**Setting the strain normal to the plane of RuSbAs (Pmn2_1) by adjustment of the biaxial strain in the (010) plane**

To find the biaxial strain in the (010) plane that brings the strain normal to the plane of RuSbAs (Pmn2_1) to −1.317 % within 0.100 %, a series of PET-OMat-S calculations was run in UPET. Calculations are, however, available only at -2, -1, +1 and +2 %, so the answer must be drawn from these settings alone.

A first calculation at −2 % produces 1.088 %.

It is known that a crystal that is stretched in a plane usually gets thinner across it. As the result obtained so far is too high, the search moves accordingly to −1 %, where the value is 0.520 %.

Taking the last two results to lie on a straight line gives an estimate of about +2.2 %, and the run is made at the nearest available setting, +2 %. It gives −1.258 %.

With the target met to within the tolerance, nothing further is required.